## Effect of biaxial strain in the (0001) plane on the density of Sc4Te2Se (R-3m)

Calculations with PBEsol, performed in VASP 6.6.1, are used to determine the biaxial strain in the (0001) plane at which Sc4Te2Se (R-3m) attains a density of 5.30 g/cm³, within 0.01 g/cm³. Runs are restricted to the settings -3, -2, -1 and 0 %.

A first calculation at 0 % gives a value of 5.19 g/cm³. At this stage the result was too low. It is known that stretching a crystal usually lowers its density. Accordingly, the search moved to −1 %, where the calculated value was 5.24 g/cm³. A linear estimate from the last two runs places the target near −2.2 %. The closest available setting is −2 %, which gives 5.30 g/cm³. As this is within the tolerance of the target value, no further runs were made. The search required three runs.

The runs described above are listed in the following table in the order in which they were carried out.

```
strain (%)  density (g/cm³)
0                      5.19
−1                     5.24
−2                     5.30
```